One candidate at a time, HSE06 runs in the unnamed plane-wave code look for a crystal among 11 crystals of space group P-4m2 with a band gap of 0.377 eV, within 0.050 eV.

Earlier calculations already provide the formation energies of the candidates, shown here:

| candidate | formation energy (eV/atom) |
|---|---|
| In2Cu2SnSb | -0.003 |
| Cd2SeO | -0.820 |
| InCuSe2 | -0.594 |
| Al3CuP2Te2 | -0.584 |
| Al3AgAs2Se2 | -0.680 |
| Nb6CoRh | -0.138 |
| Ga3AuAs2Se2 | -0.427 |
| HgPbTe2 | -0.221 |
| HgPbS2 | -0.269 |
| TiAl2W5 | -0.118 |
| Nb5VNi2 | -0.019 |

Earlier results for crystals of space group P-4m2 show that a higher formation energy mostly goes with a smaller band gap, which guides the choice.

The search starts with InCuSe2, which gives 0.735 eV. This is too high. The next candidate should have a higher formation energy. Ga3AuAs2Se2, at -0.427 eV/atom, gives 0.364 eV. This is the crystal that was wanted, and the search ends.